We determine the biaxial strain in the (001) plane at which the mean nearest-neighbour distance of Sr2MgWO6 (I4/m) reaches 2.069 Å to within 0.002 Å, using r2SCAN calculations performed with the unnamed code. In the present work, only the settings -3, -2, -1 and 0 % were accessible to calculation.

An initial calculation at 0 % yields 2.072 Å. The current value is too high. As stretching a crystal usually moves its atoms apart, the appropriate next setting is -2 %, for which the calculation returned 2.057 Å. Since the target is bracketed by the runs at -2 % and 0 %, an intermediate setting, -1 %, is chosen. It yields 2.064 Å. No available setting meets the target of 2.069 Å within the tolerance. The adjacent settings -1 % and 0 % bracket it, and the nearer result is that of 0 %, namely 2.072 Å. A straight line between the two results would reach the target near -0.4 %.